## Tuning the mean nearest-neighbour distance of Li2SnF6 (P321) by share of Sn replaced by Si

Goal: the share of Sn replaced by Si at which the mean nearest-neighbour distance of Li2SnF6 (P321) reaches 1.9576 Å, within 0.0100 Å. Calculations use r2SCAN in the unnamed code. Calculations can be done for 0, 33.3, 66.7 and 100 % and for no other settings.

Run 1, at 100 %: 1.7511 Å. Run one was at an extreme setting. The value was below the target. Only one direction is left to search. 33.3 % was tried next. Result: 1.8847 Å.

Not far enough yet. Going on to 0 % gives 1.9607 Å. The value is within the tolerance. The target was 1.9576 Å. Runs made: three runs.